For BaTe (rock salt), we look for the pressure that gives a lattice thermal conductivity at 300 K of 9.6 W/(m K) (within 0.2 W/(m K)). Calculations with PBEsol in GPAW will tell us. The answer must come from the settings we can actually run. Those are 0, 0.5, 1 and 2 GPa, and only those.

Run one, at 0 GPa, gives 8.1 W/(m K). The first run sat at the edge of the available settings. Its result was too low, so every remaining candidate lies on one side. We try 1 GPa and get 9.7 W/(m K). This is close enough to the target of 9.6 W/(m K). We stop here. Between the runs, interpolation places exactly 9.6 W/(m K) near 0.938 GPa.